# Search among crystals that contain silicon for a specified band gap

Among 11 crystals that contain silicon, the one with a band gap of 0.838 eV, within 0.200 eV, was sought. The band gap was calculated for one candidate at a time at the RPBE+D3 level with VASP. The atomic positions and cell parameters had been optimized with PBEsol before these calculations were performed.

The following table gives the known mean atomic mass for each candidate.

<table>
<tr><th>candidate</th><th>mean atomic mass (u)</th></tr>
<tr><td>BaSi2 (P-3m1)</td><td>64.50</td></tr>
<tr><td>Lu2Al2SiGe (Imm2)</td><td>84.10</td></tr>
<tr><td>Si3Ge3N8 (C2)</td><td>29.59</td></tr>
<tr><td>Si3N4 (I-43d)</td><td>20.04</td></tr>
<tr><td>Si2N2O (Cmc2_1)</td><td>20.04</td></tr>
<tr><td>Si3Sb4 (P31c)</td><td>81.61</td></tr>
<tr><td>Si3GeC2 (Imm2)</td><td>30.15</td></tr>
<tr><td>Si3P4 (P31c)</td><td>29.74</td></tr>
<tr><td>Si3As4 (P31c)</td><td>54.85</td></tr>
<tr><td>Si3N4 (P6_3/m)</td><td>20.04</td></tr>
<tr><td>Si3N4 (P31c)</td><td>20.04</td></tr>
</table>

Among crystals that contain silicon, a higher mean atomic mass has been found in earlier results to go mostly with a smaller band gap, and the selection was guided accordingly.

The first candidate was Si3N4 (I-43d), for which a band gap of 4.182 eV was obtained. The value being above the target, the next candidate was Si3As4, which has a higher mean atomic mass (54.85 u). It gave 0.302 eV. The result lay below the target. Accordingly, a candidate with a lower mean atomic mass was selected, namely Si3GeC2 (30.15 u), which gave 0.000 eV. With Si3GeC2, the result departed from the target despite the rule of thumb, so the mean atomic mass is evidently not decisive on its own. The search was then continued. As the value was too low, Si3Ge3N8 was taken next because of its lower mean atomic mass of 29.59 u. A value of 3.029 eV was obtained. Since the value exceeded the target, Si3P4, with a higher mean atomic mass of 29.74 u, was calculated next, yielding 0.813 eV. Since this result lies within the tolerance, the search was concluded with this crystal.